Using AM05 in VASP 6.6.1, we search for the pressure at which the maximum zone-centre phonon frequency without LO shift of AlBN2 (P3m1) equals 1040.83 cm⁻¹ within 3.00 cm⁻¹. At present, runs can be done only at 0, 4, 8 and 16 GPa.

The first result, at 0 GPa, is 1020.73 cm⁻¹. Since the first run, at an extreme setting, came out too low, settings on only one side are left. Next: 4 GPa, giving 1034.57 cm⁻¹.

The last step moved toward the target without reaching it. At 16 GPa, further on, the result is 1073.95 cm⁻¹. Between 4 GPa and 16 GPa lies the target, so we run at 8 GPa. It gives 1048.03 cm⁻¹. Outcome: no suitable setting. The results for the neighbours 4 GPa and 8 GPa enclose 1040.83 cm⁻¹, both outside the tolerance. 4 GPa is closest, giving 1034.57 cm⁻¹. The line through both results meets the target at roughly 5.9 GPa.